# Screening crystals that contain yttrium for a target effective electron mass

The task is to find, among 11 crystals that contain yttrium, one whose effective electron mass is 2.29 mₑ to within 0.09 mₑ. Each candidate is calculated separately with mBJ in VASP. The geometry of each crystal was taken from a previous relaxation with r2SCAN. We begin from earlier calculations, which give the following minimum direct gap for the candidates.

```
candidate            minimum direct gap (eV)
YHfNO2 (Pmma)                          1.979
YScTaNbO8 (P2)                         4.637
Y2In3BN6 (Cm)                          1.735
YAlIn2N4 (Pmm2)                        1.396
YGaO3 (R3c)                            5.927
LaYIn2O6 (P3m1)                        3.073
YAgSe2 (P2_12_12_1)                    1.739
YScIn2N4 (P4mm)                        1.643
YScAlN3 (Amm2)                         1.310
Y2TaNbO8 (C2)                          4.718
YSc2Al3N6 (Amm2)                       1.951
```

Earlier results for crystals that contain yttrium show that those with a larger minimum direct gap mostly have a larger effective electron mass. This guides the choice.

1. For the first candidate, Y2In3BN6, the calculation gives 0.33 mₑ.
2. To bring the value up, we pick a crystal whose minimum direct gap is larger: Y2TaNbO8, at 4.718 eV. The result is 3.27 mₑ.
3. To bring the value down, we pick a crystal whose minimum direct gap is smaller: LaYIn2O6, at 3.073 eV. The result is 0.48 mₑ.
4. A linear estimate based on the last two results points to a minimum direct gap of about 4.140 eV. We take YScTaNbO8, whose minimum direct gap of 4.637 eV is closest among those left, and get 2.70 mₑ.

We can now state the result of the search. Based on what has been computed and on the rule that directed the choices, the minimum direct gap we are looking for lies between 3.073 eV and 4.637 eV. No untried candidate falls within these limits. The closest result remains that of YScTaNbO8, at 2.70 mₑ.